We search for the share of Bi replaced by As at which the lattice parameter c of AlInBi2 (P-4m2) reaches 6.26 Å within 0.04 Å, using PBE calculations in VASP. The available settings are limited to 0, 12.5, 62.5, 87.5 and 100 %.

Our starting point is 0 %, with a result of 6.66 Å. Since the first run starts from the edge of the range and gives too high a value, the search can only move one way. The run with 12.5 % follows and gives 6.57 Å.

From a straight line through the two most recent runs, the target lies at roughly 56 %. At 62.5 %, the closest available setting, we find 6.24 Å. This lies within the tolerance of the target, and the search ends here.